Using PBE in VASP, we search for the strain along [1-100] under uniaxial stress that gives Al3NiPt (P3m1) a volume per atom of 15.09 Å³, within a tolerance of 0.01 Å³. Only the settings -1.6, -0.8, 0, +0.8 and +1.6 % can actually be computed here.

Starting at +0.8 %, we obtain 15.20 Å³.

We are too high at the moment. Recall that stretching a crystal usually gives it more volume. Following that, we try -0.8 % next, which gives 15.09 Å³. That meets the target, so we stop after two runs.